The density of crystals of four elements: a search for a target value

Calculations with vdW-DF3-opt1 in Quantum ESPRESSO are used to identify which of 10 crystals of four elements reaches a density of 14.2 g/cm³, within 0.1 g/cm³, by taking the candidates one at a time. We already have the mean atomic mass for all candidates, and it is listed below.

```
candidate    structure  mean atomic mass (u)
BiSbTeSe2           Cm                 123.3
HfMnIrGe         F-43m                 124.6
Cu2ZnSnS4          I-4                  54.9
LiAl3Ag2Te6       P31m                  89.1
BaMg2AsP          P3m1                  58.4
AlGa3Bi3N         Pmm2                 109.6
Zn2InCuS4        I-42m                  54.7
AlGa3Bi3P         Pmm2                 111.8
Ba2ZrSnO6        Fm-3m                  58.1
Be2SiSnP4          I-4                  36.1
```

The choice of candidates is guided by what earlier results show for crystals of four elements, namely that those with a higher mean atomic mass mostly have a higher density.

Taking Zn2InCuS4 first, we obtain 4.5 g/cm³. The result falls short of the target. We therefore choose HfMnIrGe, with its higher mean atomic mass of 124.6 u, and the calculation gives 14.2 g/cm³. Because this result meets the target of 14.2 g/cm³ within the tolerance, this crystal is the one the search was after.